Search over pressure for a chosen change in volume per atom of GaN (wurtzite)

Target: a change in volume per atom of -5.51 % for GaN (wurtzite), within 0.20 %. Calculations with PBEsol in CP2K 2026.2 search over pressure. Only the settings 3, 6, 9 and 12 GPa are available for runs.

A first calculation at 6 GPa yields -2.98 %. That is too high, and one run does not show which way to go. A second run at 3 GPa gives -1.55 %.

A straight line through the last two runs reaches the target at about 11.3 GPa. The nearest available setting, 12 GPa, gives -5.55 %. The result lies within tolerance, and the search is complete after three runs.

Run log, in the order the calculations were made:

```
pressure (GPa),change in volume (%)
6,-2.98
3,-1.55
12,-5.55
```